# Minimum direct gap of BN (P6_3/mmc) as a function of pressure

The aim was to find the pressure for which the minimum direct gap of BN (P6_3/mmc) equals 4.01 eV within 0.02 eV. All runs used r2SCAN in GPAW 26.7.0. The structures entering these calculations had been optimized with rev-vdW-DF2. Calculations are available only at the following settings: 0, 1, 2 and 4 GPa.

We began at 0 GPa, which yields 4.13 eV. Since the initial calculation was performed at the extreme setting and already exceeded the target, the search could continue in one direction only. The setting 1 GPa was examined next and yielded 4.01 eV. With the target of 4.01 eV reproduced within the tolerance, the search is complete.